**Adjustment of biaxial strain in the (0001) plane to reach a prescribed maximum zone-centre phonon frequency without LO shift for Al2SbP (R3m)**

For Al2SbP (R3m), the biaxial strain in the (0001) plane giving a maximum zone-centre phonon frequency without LO shift of 419 cm⁻¹ within 1 cm⁻¹ is located with PBEsol calculations in VASP. Runs are restricted to -1.6, -0.8, 0, +0.8 and +1.6 %, and no other settings can be used.

The first run, at 0 %, gives 414 cm⁻¹. The value is too low. To find which way to go, a run at -0.8 % is made, giving 416 cm⁻¹. A linear estimate from the last two runs puts the target near -2.00 %. At -1.6 %, the closest setting available, 419 cm⁻¹ is obtained. This result lies within the tolerance of the target value, so no further runs were made.